# Looking through crystals of space group R-3m for the right effective hole mass

The question was which of 10 crystals of space group R-3m had an effective hole mass of 1.269 mₑ, within 0.060 mₑ. We calculated the effective hole mass one candidate at a time, with PBEsol in Quantum ESPRESSO 7.5.

The table below gave the band gap for every candidate, taken from earlier calculations.

| candidate | band gap (eV) |
|---|---|
| CdPb3S4 | 0.50 |
| Zn2Al3InO8 | 2.77 |
| KN3 | 4.34 |
| Ba2CaB2O6 | 4.31 |
| AgAu3O2 | 0.77 |
| SrCa3O4 | 3.35 |
| Mg6AsP3 | 0.47 |
| HfTiO4 | 1.53 |
| K5ICl4 | 3.53 |
| YGaN2 | 1.44 |

Among crystals of space group R-3m, earlier results showed a larger band gap mostly going with a larger effective hole mass, and that guided which candidate we picked.

We started with YGaN2, which gave 0.672 mₑ. The value was too low. Next came SrCa3O4, a crystal with a larger band gap (3.35 eV), and it gave 0.823 mₑ. To bring the value up, the next pick had a larger band gap. It was KN3, whose band gap was 4.34 eV, and the result was 2.176 mₑ. From the last two results, a straight line gave about 3.68 eV as the band gap to aim for. Among the remaining crystals K5ICl4 was closest, at 3.53 eV, and it gave 1.145 mₑ. It was too low, so we went for a crystal with a larger band gap. That was Ba2CaB2O6, at 4.31 eV, and it came out at 1.487 mₑ. So this is where the search ended. From the results so far and the rule we followed, the crystal we wanted should have had a band gap between 3.53 eV and 4.31 eV, but none of the untried candidates fell in that range. The closest we got was K5ICl4, at 1.145 mₑ, and that was after five runs.